## Selecting from crystals that contain silicon by maximum atomic spin moment

The goal is a maximum atomic spin moment of 1.3 μB, within 0.2 μB. We test 17 crystals that contain silicon one by one, using PBE+U in VASP.

Earlier calculations give the volume per atom of each candidate:

```
candidate     structure  volume per atom (Å³)
Sr3MnSi2O8         C2/c                  13.7
EuGd4Si2Ge       I4/mcm                  26.1
YCrSi2O7           Cmme                  10.8
MgCr2Si2O8        P-3c1                  12.6
Gd3Ni4Si2P2        Immm                  16.4
NaCoSi2O6          C2/c                  11.1
Sr2Eu2Zn3Si5      P-6m2                  23.6
FeAgSiO4           Pnma                  11.9
GdAgSiO4           Pnma                  14.4
Ca3Co2Si4O14         Cm                  13.8
CaCo2Si2O8           P1                  14.4
NiAg2Si2O6         Fdd2                  13.9
Eu2Ru3Si3Ge2       Ibam                  17.8
CdFeSi2O6          C2/c                  12.0
V3SiO8             I222                   9.4
GdNi3Si2           Imma                  14.2
Gd3Si2BrO8         Ima2                  14.6
```

This trend holds for crystals that contain silicon in earlier results: a larger volume per atom mostly means a larger maximum atomic spin moment. It guides the next choice.

1. We start with Ca3Co2Si4O14. It gives 3.1 μB.
2. Since the value is too high, we try V3SiO8. Its volume per atom of 9.4 Å³ is smaller. The result is 1.2 μB.

This crystal is the one sought, and the search stops.